**Target maximum atomic spin moment of Fe2NiB (I-4): scan over biaxial strain in the (001) plane**

Calculations with PBEsol in VASP were run for Fe2NiB (I-4) to find the biaxial strain in the (001) plane giving a maximum atomic spin moment of 1.99 μB, within 0.01 μB. Only the settings 0, +0.5, +1 and +1.5 % were accessible to the calculations.

The first run, at +0.5 %, gave 1.90 μB.

This came out too low, but one run alone did not show the direction, so a second run followed at +1.5 %, giving 1.99 μB. That result was close enough to 1.99 μB, so the search stopped after two runs.